The electron affinity of PtS2 (single layer) should come to 4.450 eV, give or take 0.010 eV. We vary the biaxial strain in its plane and compute the electron affinity with HSE06 in VASP 6.6.1. The relaxed structures come from PBEsol. Calculations exist for 0, +1, +2 and +4 % and for no other settings.

The first run, at 0 %, gives 4.330 eV. After a first run at the end of the range that came out too low, only one direction is left. +2 % gives 4.445 eV. This lies within the tolerance of the target. The search took two runs.